This section describes a search for the share of Cd replaced by Zn that brings the lattice parameter a of Cd2SeS (P-4m2) to 4.2898 Å, within a tolerance of 0.0200 Å. All runs used PBE in Quantum ESPRESSO 7.5. Runs could be performed only at 0, 25, 50, 75 and 100 %.

The first run, at 75 %, gives 4.0371 Å. The result is too low, but with only one point the direction of change is unknown. A second run at 100 % gives 3.9469 Å.

The linear estimate based on the last two runs is about 5 %. At 0 %, the nearest setting available, the result is 4.2900 Å. The result falls within the tolerance, which completes the search after three runs.